Calculations with LDA in GPAW, done one candidate at a time, were used to find which of 11 crystals of space group Cc has a formation energy of -0.3068 eV/atom, within 0.0700 eV/atom.

For reference, here is the volume per atom of every candidate, taken from earlier calculations:

```
candidate   volume per atom (Å³)
Pd4Ge2SnPb                17.305
Ga3AlAs4                  22.331
Zn3SeS2                   19.392
Ga2Te3                    29.443
HfSiN2O                   14.835
Ga2S3                     20.631
SiGeN2O                   12.723
Al3GaP4                   20.092
ZrSiN2O                   14.965
TiSiN2O                   13.856
Al3BP4                    17.619
```

Among crystals of space group Cc, a larger volume per atom has mostly gone with a higher formation energy in earlier results, so the search uses that.

First candidate: ZrSiN2O, with a formation energy of -2.0708 eV/atom.

Too low, so next a crystal with a larger volume per atom: Ga3AlAs4 (22.331 Å³), which gives -0.3424 eV/atom.

That is close enough to -0.3068 eV/atom to be within the tolerance, so this crystal is the one sought.